**Finding the biaxial strain in the (001) plane that gives KBaZrNbO6 (F-43m) a chosen band gap**

For KBaZrNbO6 (F-43m), we search for the biaxial strain in the (001) plane that gives a band gap of 4.174 eV, within 0.006 eV, using HSE06@PBE as implemented in GPAW 26.7.0. The calculations start from structures relaxed with PBEsol. We compute this quantity only at -0.8, 0, +0.8 and +1.6 %.

At 0 %, the calculation yields 4.219 eV.

Being too high, this result needs a second run to indicate the direction. At +0.8 %, we obtain 4.170 eV.

This result lies within the tolerance, and the search ends.

The runs, interpolated, reach precisely 4.174 eV at approximately +0.735 %.